# Finding the pressure that gives BaZrAl2O6 (P4/mmm) the wanted mean nearest-neighbour distance

So here's the problem: for BaZrAl2O6 (P4/mmm), what pressure gives a mean nearest-neighbour distance of 1.950 Å, to within 0.003 Å? We'll work it out with PBEsol calculations in SIESTA 5.4.2. The set of possible runs is limited to 0, 5, 10 and 20 GPa.

At 0 GPa, the first calculation comes out at 2.003 Å. The value so far is too high. We know that pressure usually brings the atoms closer together, so the next setting should lie on the side that corrects this. That points to 5 GPa, which gives 1.988 Å. A straight line through the last two results hits the target at roughly 17.7 GPa. The nearest setting to that is 20 GPa, which gives 1.952 Å. This result is within the tolerance, which ends the search.